The lattice parameter c of Ti3Al2Mo3C4 (P-3m1) as a function of pressure

For Ti3Al2Mo3C4 (P-3m1), the pressure is sought at which the lattice parameter c equals 18.1459 Å within a tolerance of 0.0200 Å. The lattice parameter c is calculated with r2SCAN using GPAW. Calculations are available only at 0, 4, 8 and 12 GPa.

Starting at 0 GPa, the calculation gives 18.5077 Å. So far the result is too high. It is known that pressure usually shortens the lattice parameters. The search therefore moves to 4 GPa, and the result there is 18.3759 Å.

A linear estimate from the last two runs places the target at about 11.0 GPa. The run is made at 12 GPa, the nearest available setting, and gives 18.1523 Å. The value is thus close enough to the target of 18.1459 Å, and the search concludes.

For reference, all runs are collected in the table below in chronological order.

```
pressure (GPa)    c (Å)
0               18.5077
4               18.3759
12              18.1523
```